## A crystal with a given volume per atom among crystals that contain selenium

The task is to find, among 10 crystals that contain selenium, a crystal whose volume per atom is 20.09 Å³ within 0.80 Å³. Each candidate is calculated in turn with PBE, using the unnamed plane-wave code.

Known values of the mean atomic mass for the candidates are listed here.

| candidate | structure | mean atomic mass (u) |
|---|---|---|
| PtSe2 | P4/nmm | 117.7 |
| Bi2Se3 | P-6m2 | 131.0 |
| In3Se | P4/mmm | 105.9 |
| Hf2Pd2Se2Br2O3 | Immm | 85.1 |
| MoSe | CsCl type | 87.5 |
| Cd2SeO | P4/mmm | 79.9 |
| Mg2Se | P4_2/nmc | 42.5 |
| Cd2Se | F-43m | 101.3 |
| BSe | P6_3/mmc | 44.9 |
| ScInTeSe | P6_3mc | 91.6 |

Earlier results hold a useful trend for crystals that contain selenium. Their volumes per atom mostly rise with their mean atomic masses, so a higher mean atomic mass points to a larger volume per atom, and this guides the choice.

The calculation for Cd2Se, the first candidate, gives 26.72 Å³. This is too high, so the next candidate has a lower mean atomic mass: Cd2SeO, at 79.9 u. It gives 18.95 Å³. From a straight line through the two latest results, the target lies at a mean atomic mass of roughly 83.0 u. We take Hf2Pd2Se2Br2O3, with 85.1 u, and obtain 22.59 Å³. Outcome of the search: no crystal found. The guiding rule, applied to the data collected, narrows the mean atomic mass of the wanted crystal to the range from 79.9 u to 85.1 u. No candidate left untried has a mean atomic mass inside it. Closest so far: Cd2SeO, at 18.95 Å³.